To find the biaxial strain in the (0001) plane at which Al (P6_3/mmc) attains a volume per atom of 16.564 Å³, within 0.020 Å³, we performed a series of PBEsol calculations with GPAW 26.7.0. Since runs are possible only at 0, +1, +2 and +3 %, the answer is restricted to these values.

The first calculation, at 0 %, gives 16.295 Å³. It is known that stretching a crystal usually gives it more volume. As the current result was too low, this pointed to +1 % as the next setting, and the run there gave 16.554 Å³. This is close enough to the target of 16.564 Å³ to fall within the tolerance, which ended the search.